## Among films that contain nitrogen, a crystal with a given ionisation energy

One at a time, 8 films that contain nitrogen are calculated with AM05 in SIESTA until one shows an ionisation energy of 5.3 eV, within 0.1 eV. The crystal structures had been relaxed with PBE before these calculations.

Earlier calculations provide the band gap for every candidate, as collected in the following table.

```
candidate,crystal structure,film,band gap (eV)
GaAl3N4(010),Cm,7.9 Å,2.5
La2YSc2InN6(010),–,"7 Å, La at the surface",0.3
In5AsN4(100),Imm2,7.3 Å,0.5
AlGaIn2N4(010),Cm,6.7 Å,1.1
Sc2AlIn2N5(010),Imm2,9.2 Å,1.0
Y3Sc2InN6(010),–,"7 Å, Y at the surface",0.7
Al2GaInN4(11-20),P3m1,8.1 Å,1.3
Ba3BiN(10-10),P6_3/mmc,13.5 Å,0.6
```

Among films that contain nitrogen, a larger band gap has mostly gone with a higher ionisation energy in earlier results, and this guides the search. First comes La2YSc2InN6(010), with an ionisation energy of 1.6 eV. Next, because the value is too low, comes GaAl3N4(010), whose band gap of 2.5 eV is larger. Its result is 5.6 eV. Next, because the value is too high, comes Al2GaInN4(11-20), whose band gap of 1.3 eV is smaller. Its result is 5.3 eV. Since this is within the tolerance of the target value, this crystal is the one that was looked for, found after three runs.